## Locating the pressure at which Si (Ia-3) attains a target density

The question addressed is which pressure brings the density of Si (Ia-3) to 2.50 g/cm³, within 0.01 g/cm³. Answers are obtained from PBE calculations carried out in the unnamed code. Calculations are available only at the following settings: -2, -1, 0, 0.3, 0.7, 3, 5, 7.5 and 10 GPa.

A first calculation is made at 0 GPa and returns 2.53 g/cm³. So far the value is too high. It is known that pressure raises the density. The search therefore moves to -2 GPa, and the result is 2.47 g/cm³. A straight line through the last two results reaches the target at about -1.00 GPa. The nearest available setting, -1 GPa, gives 2.50 g/cm³. The result lies within the tolerance, so the search is concluded.